Setting the ionisation energy of PtSnS4 (single layer) by adjusting the strain along a shortest lattice vector under uniaxial stress

This page records a search for the strain along a shortest lattice vector under uniaxial stress at which the ionisation energy of PtSnS4 (single layer) comes to 6.11 eV, with a tolerance of 0.01 eV. All runs use PBEsol in Quantum ESPRESSO. Any answer must be taken from the settings that can actually be run, which are 0, +1, +2 and +3 %.

The search begins with a run at +3 %, giving 6.21 eV. The first run used the setting at one end of the range, and its value came out too high. That leaves only the settings on one side, so +2 % is tried next. It gives 6.16 eV.

On a straight line through the two most recent points, the target would be met at about +1.0 %. The closest available setting, +1 %, gives 6.11 eV. That is close enough to the target of 6.11 eV, and the search stops after three runs.